Finding a target mean nearest-neighbour distance among crystals of space group P6/mmm

We look for a crystal with a mean nearest-neighbour distance of 2.406 Å within 0.050 Å among 13 crystals of space group P6/mmm. Each candidate gets its own PBEsol calculation in VASP. We start from the known mean atomic mass of all candidates:

\begin{tabular}{lr}
\hline
candidate & mean atomic mass (u) \\
\hline
LaCu2 & 88.67 \\
GaNi2 & 62.37 \\
MoSeO6 & 33.86 \\
ZnSb & 93.57 \\
NaLaPt10 & 176.06 \\
LaH2F & 39.98 \\
LiHg2 & 136.04 \\
GdCo3B2 & 59.28 \\
YSb2 & 110.81 \\
CaHg2 & 147.09 \\
Sc2Ta2Al3 & 76.11 \\
Hg2Pb & 202.79 \\
HfAl3B8 & 28.83 \\
\hline
\end{tabular}

Among crystals of space group P6/mmm, a higher mean atomic mass mostly goes with a larger mean nearest-neighbour distance, according to earlier results. This guides our choice of candidates.

The first candidate is MoSeO6, and its mean nearest-neighbour distance comes out as 1.846 Å. Too low, so we turn to a higher mean atomic mass and pick ZnSb (93.57 u). The result is 2.759 Å. A straight line through the last two results places the target at a mean atomic mass of about 70.48 u. Among the remaining candidates, Sc2Ta2Al3 comes nearest, with 76.11 u, and gives 2.702 Å. The value lies above the target, so the next candidate has a lower mean atomic mass: LaH2F at 39.98 u, giving 2.347 Å. Fitting a straight line to the last two results places the target at a mean atomic mass of about 45.98 u. GdCo3B2, at 59.28 u, is the closest of those left, and its result is 2.198 Å. With GdCo3B2, the value moves the wrong way, which shows that the mean atomic mass is not the only factor. We keep searching. We need a higher mean atomic mass and take GaNi2, with 62.37 u. It returns 2.373 Å. The result satisfies the target 2.406 Å, so the search ends here. It takes six runs.